The aim here is to find the biaxial strain in the (110) plane at which the band gap of ZrSiO4 (I4_1/amd) reaches 4.620 eV within 0.020 eV, using PBEsol calculations in the unnamed plane-wave code. Runs are available at 0, +1.5, +3 and +4.5 % and at no other settings, which means the setting in question can only be one of these.

Starting at 0 %, the calculation gives 4.696 eV. The first run sat at one end of the available settings, and its value came out too high. That left settings on one side only, so the search moved to +1.5 %, which gave 4.615 eV. Since the value is within the tolerance, the search ends at this run, having used two runs in total. Interpolated between the runs, the setting for exactly 4.620 eV comes to about +1.41 %.